The task is to find, among 11 crystals of four elements, a crystal whose effective electron mass is 0.237 mₑ, with a tolerance of 0.030 mₑ. Each candidate is calculated in turn using TPSS in VASP 6.6.1. All structures had first been relaxed with PBEsol, and the calculations were then done on them.

The following table shows the band gap of the candidates, as found in earlier calculations.

| candidate | structure | band gap (eV) |
|---|---|---|
| Na4MgCdCl8 | P2/m | 4.449 |
| ZrHfPb2O6 | I4mm | 2.223 |
| Ba2TaAlO6 | Fm-3m | 3.686 |
| YAl2GaN4 | P-42m | 1.842 |
| HgPbSeS | P3m1 | 0.487 |
| K3Mo2ClO7 | P6_3/mmc | 3.510 |
| Ba2TaBiO6 | C2/m | 2.491 |
| Zr2GeSnO8 | Cmm2 | 2.705 |
| Si2Ge3SnN8 | Pm | 2.246 |
| SrCaSn2O6 | P4/mmm | 1.849 |
| AlGa3In2N6 | P31m | 1.215 |

Within crystals of four elements, earlier calculations suggest that a larger band gap usually comes with a larger effective electron mass. That tendency guides which candidate is tried next.

First, Zr2GeSnO8 is calculated, giving 0.605 mₑ. Since the value exceeds the target, the next candidate should have a smaller band gap. This is Si2Ge3SnN8, at 2.246 eV, which yields 0.303 mₑ. The last two results, taken on a straight line, point to a band gap of about 2.146 eV. We therefore take ZrHfPb2O6, whose band gap of 2.223 eV is nearest, and obtain 0.316 mₑ. This goes against the rule of thumb: ZrHfPb2O6 lies further from the target than before. Band gap is therefore not all that matters, and we carry on. Since the value exceeds the target, the next candidate should have a smaller band gap. This is SrCaSn2O6, at 1.849 eV, which yields 0.217 mₑ. That matches the target, 0.237 mₑ, and the search ends here.